Task: among 13 crystals that contain calcium, find one whose formation energy is −2.22 eV/atom, within 0.10 eV/atom. Candidates are computed one after another. We use r2SCAN in VASP. The table gives the volume per atom for each candidate. These values come from earlier calculations.

```
candidate             volume per atom (Å³)
CaW2O6 (P-31m)                      13.039
CaHfN2 (R-3m)                       12.967
Ca8Bi3PO2 (Amm2)                    25.553
Ba3Ca3AlBiO2 (P-4m2)                27.616
CaSeO4 (I4_1/a)                     12.454
Ba2CaMoO6 (Fm-3m)                   14.831
CsCa4AsO3 (P-6m2)                   25.280
Ca2NF (P-3m1)                       15.691
Ca2ZnO3 (P-6m2)                     14.891
Ca2SiSnP4 (I-4)                     24.112
CaInGe (P-62m)                      24.549
CaSi2 (CdI2 type)                   21.482
BaCaTi2O6 (P4/mmm)                  12.130
```

The choice rests on earlier results for crystals that contain calcium. There, a larger volume per atom mostly comes with a higher formation energy.

First candidate: Ba2CaMoO6, with a formation energy of −2.99 eV/atom. The result lies below the target. So we move to a larger volume per atom. CaSi2, with 21.482 Å³, gives −0.41 eV/atom. A straight line through the last two results puts the target at a volume per atom of about 16.816 Å³. Among those left, Ca2NF comes nearest, at 15.691 Å³. It gives −2.17 eV/atom. −2.17 eV/atom is close enough to −2.22 eV/atom. So Ca2NF is the answer, found after three runs.